**Tuning the volume per atom of Pt2SiGe (Pmc2_1) by strain along [010] under uniaxial stress**

At which strain along [010] under uniaxial stress does the volume per atom of Pt2SiGe (Pmc2_1) reach 15.942 Å³, within 0.010 Å³? Calculations with PET-OMat-S in UPET answer this. Calculations can be done at -4.5, -3, -1.5 and 0 % and at no other setting.

At 0 %, the first run gives 16.087 Å³. It is known that stretching a crystal usually gives it more volume. With the current value too high, the search continues at −1.5 %, which yields 16.009 Å³.

A straight line through the two latest results crosses the target near −2.8 %. The closest available setting is −3 %, and it yields 15.942 Å³. The result lies close enough to 15.942 Å³, so the search stops after three runs.